# Finding the strain along [1-100] under uniaxial stress that gives ZrTaWC3 (P-3m1) a wanted density

At what strain along [1-100] under uniaxial stress does ZrTaWC3 (P-3m1) have a density of 12.029 g/cm³, to within 0.008 g/cm³? I find out with calculations in UPET 0.3.1, using PET-MAD-S 1.6. Only the settings -2.4, -1.6, -0.8 and 0 % are open to calculation.

A first calculation at 0 % yields 11.928 g/cm³. With the value too low at this point, I use the fact that stretching a crystal usually lowers its density. Accordingly I run -1.6 % next, which gives 12.007 g/cm³.

Drawing a straight line through the two latest results, I expect the target at roughly -2.05 %. The nearest setting I can use is -2.4 %. It gives 12.046 g/cm³. I end the search without a match. Between -2.4 % and -1.6 %, two neighbouring settings, the result passes 12.029 g/cm³, yet both fall outside the tolerance. Of the two, -2.4 % comes closest with 12.046 g/cm³. Interpolating linearly, I place the target at about -2.05 %.